Band gap of Al2GaInO6 (R3) as a function of biaxial strain in the (0001) plane

We search for the biaxial strain in the (0001) plane that brings the band gap of Al2GaInO6 (R3) to 3.27 eV. The tolerance is 0.02 eV. All runs use PBE in FLEUR MaX-R8.1. Structure relaxation was done separately, with PBEsol. The runs are limited to -3.6, -2.4, -1.2 and 0 %.

The first run, at 0 %, gives 3.13 eV. The first run sat at the edge of the available settings. Its value came out too low. All remaining candidates lie on one side, and -1.2 % is next. It yields 3.27 eV. This is within the tolerance of the target, 3.27 eV. The search ends here, after two runs.